Search over biaxial strain in the (100) plane for the target mean nearest-neighbour distance of In5As4P (Imm2)

Objective: find the biaxial strain in the (100) plane at which the mean nearest-neighbour distance of In5As4P (Imm2) reaches 2.6335 Å, within 0.0010 Å. Method: r2SCAN calculations in VASP. Runs are available only at the following settings: 0, +0.75, +1.5 and +2.25 %.

The search starts at 0 %, which gives 2.6113 Å.
Status: too low. Because stretching a crystal usually moves its atoms apart, the search moves to +0.75 %, which yields 2.6184 Å.
By a linear estimate, the target lies at about +2.35 %. Running at the nearest available setting, +2.25 %, gives 2.6331 Å.
This is within tolerance of the target, and the search ends.